Among 13 films that contain sodium, one is sought whose ionisation energy equals 6.034 eV within 0.200 eV. The candidates are calculated one after the other with PBEsol in GPAW.

For each candidate, the band gap has already been calculated. The values are as follows.

```
candidate        crystal structure                     film  band gap (eV)
NaHO(010)                   P2_1/m                    6.8 Å          2.715
NaNO2(010)                    Imm2                    8.1 Å          1.814
NaSi2(001)                  P4_132                    6.4 Å          0.193
Na2BrCl(110)                P4/mmm                    8.7 Å          4.623
Na3YCl6(11-20)                 R-3                    3.5 Å          4.524
NaAgH2F4(010)                 C2/m                    8.8 Å          2.661
NaGeNO(100)                 Pca2_1                   11.2 Å          2.313
Na3PS4(001)                  I-43m                   10.4 Å          2.471
NaAgBrCl(11-20)                R3m                    8.1 Å          2.333
CsNa2Bi(110)               Heusler                   11.5 Å          0.162
Na3AlGeSe(010)                Ima2                   20.6 Å          0.443
NaZnAs(100)                 P4/nmm                    4.1 Å          0.492
Na3Ag2Cl5(001)                   –  14 Å, Ag at the surface          1.613
```

The choice is guided by earlier results for films that contain sodium: where the band gap is larger, the ionisation energy is mostly higher as well. The first candidate is Na3Ag2Cl5(001), whose ionisation energy comes out as 5.820 eV. The value is too low. Taking NaNO2(010) next, whose band gap is 1.814 eV and thus larger, gives 6.135 eV. The search is thus complete: this crystal meets the requirement within the tolerance.